Search among crystals that contain tantalum for a given density of states near the Fermi level

The target was a density of states near the Fermi level of 0.27 states/eV per atom, within 0.03 states/eV per atom, among 11 crystals that contain tantalum. Each candidate was calculated separately with BLYP in VASP.

The volume per atom of each candidate was known from earlier calculations and is listed in the table below.

```
candidate	structure	volume per atom (Å³)
TaNbCN	P4/mmm	11.54
Ti3TaSi2Ge2	Pmmm	16.75
TaMo7	P4/mmm	16.73
TiTaAl2	P4/mmm	17.06
ZrTa3C4	Cmmm	12.04
TaSiAs	P4/nmm	17.26
TiTaSi	P-62m	16.42
BaTaO3	cubic perovskite	14.60
TaC	rock salt	11.64
Ta2Ru	I4/mmm	17.39
Ta3Nb2Ru3	R-3m	17.68
```

Among crystals that contain tantalum, a larger volume per atom had mostly gone with a higher density of states near the Fermi level in earlier results, and the candidates were chosen accordingly. Ti3TaSi2Ge2 was calculated first and gave 0.62 states/eV per atom. The result exceeded the target, and BaTaO3, whose volume per atom was 14.60 Å³, was chosen for its smaller volume per atom. It gave 0.26 states/eV per atom. This crystal met the tolerance, and the search stopped after two runs.